The question was at which biaxial strain in the (0001) plane the volume per atom of YCuO2 (R-3m) comes to 15.39 Å³, within 0.02 Å³. I answered it by calculations with PBEsol in VASP 6.6.1. The calculations can only be carried out at 0, +0.8, +1.6 and +2.4 %, so the answer is limited to these settings.

A first run at 0 % gave a value of 15.07 Å³. With the result too low, I relied on the fact that stretching a crystal usually gives it more volume. That points towards +1.6 %, which gave 15.39 Å³. With this result the target is met within the tolerance, after two runs.